We sought the share of Sn replaced by Si at which the mean nearest-neighbour distance of Li2SnF6 (P321) reached 1.765 Å to within 0.010 Å, using PBEsol calculations in the unnamed code. Runs were possible only at 0, 33.3, 66.7 and 100 %.

The search began at 0 %, with a result of 1.973 Å.
With the first run at one end of the range and its value too high, the remaining settings all lay on one side. We ran 66.7 % next and obtained 1.827 Å.
From a straight line through the last two points, the target lay at about 95 %. The run at 100 %, the nearest setting, gave 1.760 Å.
It was within the tolerance, so the search stopped there.